For TiVCN (P4/mmm), the strain along [001] under uniaxial stress is varied until the density comes within 0.01 g/cm³ of 5.73 g/cm³. All runs use PBEsol in GPAW 26.7.0. Runs are available only at -2, -1, 0, +1 and +2 %.

At −1 %, the first result is 5.69 g/cm³. The value so far is too low. It is known that stretching a crystal usually lowers its density. The next setting is therefore −2 %. It gives 5.73 g/cm³. The search ends here, after two runs. The result is within the tolerance.